For BiSbTeSe2 (R3m), the biaxial strain in the (0001) plane is sought that brings the mean nearest-neighbour distance to 2.8929 Å, within 0.0010 Å, using PBE+D3(BJ) calculations in Quantum ESPRESSO. No setting other than -1.5, -0.75, 0, +0.75 and +1.5 % can be run.

At 0 %, the first run yields 2.9070 Å. So far the result is too high. Because stretching a crystal usually moves its atoms apart, the search moves to −1.5 %. The result there is 2.8935 Å. The value falls within the tolerance, and no further runs are needed.